Finding a crystal with a given transverse speed of sound among crystals of space group R-3m

We look for a crystal among 14 crystals of space group R-3m whose transverse speed of sound is 4.570 km/s, to within 0.100 km/s. Candidates are calculated one by one with MACE-MPA-0 in MACE. For all candidates the mean atomic mass is already known. It is listed here.

<table>
<tr><th>candidate</th><th>mean atomic mass (u)</th></tr>
<tr><td>MgTl2N2</td><td>92.2</td></tr>
<tr><td>Mg3ZnSn2O8</td><td>36.0</td></tr>
<tr><td>ScGaN2</td><td>35.7</td></tr>
<tr><td>Mg3ZnO4</td><td>25.3</td></tr>
<tr><td>VCdN2</td><td>47.8</td></tr>
<tr><td>Ta2Al3Co</td><td>83.6</td></tr>
<tr><td>Ti3AlN4</td><td>28.3</td></tr>
<tr><td>Ge3Sn3As8</td><td>83.8</td></tr>
<tr><td>Sc3In2N5</td><td>43.5</td></tr>
<tr><td>Zr5Al2C3</td><td>54.6</td></tr>
<tr><td>Mn2CdFe4Pb</td><td>81.6</td></tr>
<tr><td>KCrS2</td><td>38.8</td></tr>
<tr><td>Zr4Ti2NbN7</td><td>46.5</td></tr>
<tr><td>ScInN2</td><td>46.9</td></tr>
</table>

In earlier results for crystals of space group R-3m, the transverse speed of sound was mostly lower when the mean atomic mass was higher. The next candidate is chosen with this in mind.

Starting with Zr5Al2C3, we obtain 4.242 km/s. The value lies below the target. The next candidate, VCdN2, has a lower mean atomic mass of 47.8 u and yields 2.511 km/s. Contrary to the rule of thumb, VCdN2 takes us further from the target. The mean atomic mass clearly does not decide everything, and we carry on. Since the value falls short of the target, Mg3ZnO4 was taken next because of its lower mean atomic mass of 25.3 u. The result is 4.593 km/s. The search therefore ends with this crystal.